### Maximum atomic spin moment of films that contain oxygen: search for a set value

Target: a maximum atomic spin moment of 4.74 μB within 0.20 μB. Candidates: 10 films that contain oxygen. Calculations: PBE, CP2K, one at a time. For each candidate, the density of states near the Fermi level is already available from earlier calculations:

```
candidate       crystal structure                    film  DOS within 0.2 eV of the Fermi level (states/eV per atom)
Sr2VO4(001)                I4/mmm                  12.8 Å                                                       0.37
MnZn2CdO4(110)                  –  9 Å, Mn at the surface                                                       0.07
TiNbO4(100)                 I-4m2                   5.9 Å                                                       0.33
VWO4(010)                    Cmmm                   6.9 Å                                                       0.49
Cu3SeO2(101)                    –  8 Å, Se at the surface                                                       0.56
MgNiO2(001)                     –  8 Å, Mg at the surface                                                       0.06
VO2(100)                   rutile                   4.6 Å                                                       0.41
TiRuO4(010)                  Cmmm                   6.7 Å                                                       0.50
Cr5S4O6(001)                    –   7 Å, S at the surface                                                       0.33
Mn2CdO3(001)                    –  7 Å, Mn at the surface                                                       0.07
```

Trend for films that contain oxygen from earlier results: higher density of states near the Fermi level, mostly smaller maximum atomic spin moment. The candidates are chosen accordingly.

The first candidate is TiNbO4(100). Its maximum atomic spin moment: 0.35 μB. Too low, so a crystal with a lower density of states near the Fermi level is next: MnZn2CdO4(110), with density of states near the Fermi level 0.07 states/eV per atom. It gives 4.81 μB. This crystal is the one sought, and the search ends.